Our goal is a mean nearest-neighbour distance of 3.0933 Å, within 0.0200 Å, among 15 crystals of space group P-6m2. We run SevenNet-l3i5 in SevenNet 0.13.0 on one candidate at a time. Each candidate comes with a known mean atomic mass, listed below.

| candidate | mean atomic mass (u) |
|---|---|
| TaVCo6 | 73.19 |
| ZnCr4SnC2 | 52.01 |
| Al5CuRu | 42.79 |
| Co12Pd3Ir | 76.17 |
| Ga2CdSnO6 | 46.66 |
| MgCo4Ge | 55.44 |
| PtRu9 | 110.47 |
| Ti2Se2O | 53.94 |
| Pd4GePb | 117.58 |
| NiCu | 61.12 |
| WMoN2 | 76.95 |
| HfPd4Ge | 112.80 |
| NbCo4W | 85.41 |
| SrLi4CS | 22.78 |
| Hf6BiSb | 175.21 |

The choice is guided by what earlier results show for crystals of space group P-6m2: where the mean atomic mass is higher, the mean nearest-neighbour distance is mostly larger as well.

We start with NbCo4W, which gives 2.4670 Å. The value is below the target, so we go to a higher mean atomic mass. Hf6BiSb, with 175.21 u, gives 3.1043 Å. This is the crystal we were looking for, so the search stops here.